Matching a required longitudinal speed of sound within a set of crystals that contain oxygen

Among 10 crystals that contain oxygen, the search looks for one with a longitudinal speed of sound of 5.68 km/s, within 0.06 km/s. Each candidate is calculated separately with PET-MAD-S 1.6 in UPET 0.3.1. Already known for every candidate is the mean atomic mass, listed here:

| candidate | structure | mean atomic mass (u) |
|---|---|---|
| Zr3HfO8 | C222 | 48.35 |
| SrHfO3 | cubic perovskite | 62.82 |
| Ta2NbWO6 | Cm | 73.46 |
| Ni2SO | P4/mmm | 41.36 |
| SiGeSn2O8 | C2/m | 38.84 |
| CoCuSeO | R3m | 54.36 |
| NiO | rock salt | 37.35 |
| NbWO4 | I-4m2 | 56.79 |
| CaMoO3 | cubic perovskite | 36.80 |
| ZnO | wurtzite | 40.69 |

Earlier results for crystals that contain oxygen show that those with a higher mean atomic mass mostly have a lower longitudinal speed of sound. The search uses this to choose the next candidate.

First calculated is Zr3HfO8. Its longitudinal speed of sound comes out as 6.20 km/s. The result lies above the target. Next is NbWO4, whose mean atomic mass of 56.79 u is higher, and the calculation gives 6.12 km/s. Since the value is above the target, a crystal with a higher mean atomic mass is chosen next. This is SrHfO3, at 62.82 u, and it gives 6.42 km/s. For SrHfO3, the result moved the wrong way. The mean atomic mass is therefore not the only factor, and the search continues. With the value too high, Ta2NbWO6 follows, with a higher mean atomic mass of 73.46 u. It yields 5.71 km/s. The value meets the target 5.68 km/s within the tolerance, so this crystal is the result of the search.